Determination of the strain along [001] under uniaxial stress at which Sr2TiSnO6 (I4/m) attains a target minimum direct gap

To locate the strain along [001] under uniaxial stress giving a minimum direct gap of 4.294 eV (within 0.005 eV) for Sr2TiSnO6 (I4/m), a series of HSE06 calculations was run in VASP. The geometries used here were taken from earlier relaxations with PBE. The grid of settings comprised 0, +1, +2 and +3 % only.

Starting at 0 %, we obtained 4.402 eV. Since the result from the extreme setting used first was too high, all remaining candidates lay on one side of it. The run with +2 % followed and yielded 4.325 eV.

According to a linear estimate based on the last two runs, the target lay at about +2.8 %. The next run was therefore made at +3 %, giving 4.294 eV. This agreed with the target of 4.294 eV within the tolerance, and no more runs were needed after three runs.